Our aim is a volume per atom of 15.9 Å³ for TaGa3 (I4/mmm), within 0.1 Å³, by choosing the biaxial strain in the (001) plane. We find the right setting through PET-OMAD-S calculations done with UPET 0.3.1. Only the following settings can be computed: -1, 0, +1 and +2 %.

We begin at 0 %, which gives 15.4 Å³.

The result is too low. Physics helps with the next choice here: stretching a crystal usually gives it more volume. Following this, we move to +2 %, which gives 15.9 Å³.

This is within the tolerance, so the search ends here.